Searching crystals with the wurtzite structure for a chosen formation energy

We look for a formation energy of -1.1480 eV/atom, within 0.0400 eV/atom, among 11 crystals with the wurtzite structure. Each candidate is calculated separately. The method is LDA, the program GPAW 26.7.0.

We already have the volume per atom for all candidates from earlier calculations. They are listed below.

```
candidate  volume per atom (Å³)
ZrCl                       19.2
InAs                       27.2
ZrAs                       25.2
SiGe                       20.9
GaAs                       22.3
WN                         11.3
NbN                        12.5
GaSb                       27.6
ZnTe                       26.6
AuI                        31.9
CuI                        25.6
```

Earlier results for crystals with the wurtzite structure show a pattern. Those with a larger volume per atom mostly have a higher formation energy. We use this to choose the next candidate.

We start with ZnTe. The result is -0.3949 eV/atom. This is too high. So we pick a crystal with a smaller volume per atom: NbN, with 12.5 Å³. It gives -1.1270 eV/atom. The result is close enough to -1.1480 eV/atom, and the search stops here.